The aim here is a minimum direct gap of 0.57 eV for CdSe (zinc blende), accurate to 0.01 eV, and the setting to vary is the pressure. All runs use PBEsol in Quantum ESPRESSO. We should keep in mind that runs can only be made at the following settings: 0, 2, 4, 6 and 8 GPa.

The first run, at 0 GPa, gives 0.45 eV. The first run used a setting at one end of the available range, and its value came out too low. Only settings on one side remain, so the next run uses 2 GPa. It gives 0.51 eV.

From a linear estimate based on the last two runs, the target should lie near 4.0 GPa. The run at 4 GPa, as close as the settings allow, gives 0.57 eV. The result is close enough to the target of 0.57 eV, and no further runs are needed.